# A search among crystals of two elements for a given longitudinal speed of sound

We calculate the longitudinal speed of sound of 11 crystals of two elements one after the other with PET-OMat-S in UPET, until a value lies within 0.1 km/s of 3.0 km/s.

Already available is the mean atomic mass of every candidate, as shown below.

```
candidate,structure,mean atomic mass (u)
Ni3Pd,P6_3/mmc,70.6
NbP,I4_1md,61.9
Rh2Ru5,C2/m,101.6
Ti5Co11,P4mm,55.5
TiNi3,Cu3Au type,56.0
Nb5S4,I4/m,65.9
CrC,rock salt,32.0
Cu2Pb,I4/mmm,111.4
Mn5Ga3,P6_3/mcm,60.5
Nb3Si,Pm-3n,76.7
AlTe,rock salt,77.3
```

Earlier results show a trend for crystals of two elements. Those whose mean atomic mass is higher mostly have a lower longitudinal speed of sound, and this guides the selection.

1. The search begins with Ti5Co11, which gives 5.8 km/s.
2. Above target, so the search moves to Rh2Ru5, with a higher mean atomic mass (101.6 u), and obtains 6.5 km/s.
3. For Rh2Ru5, the rule of thumb fails: the result moved away from the target. The mean atomic mass alone does not settle the matter, so the search goes on. To bring the value down, Cu2Pb is chosen for its higher mean atomic mass of 111.4 u. It yields 3.0 km/s.

This crystal meets the target of 3.0 km/s, and the search stops here.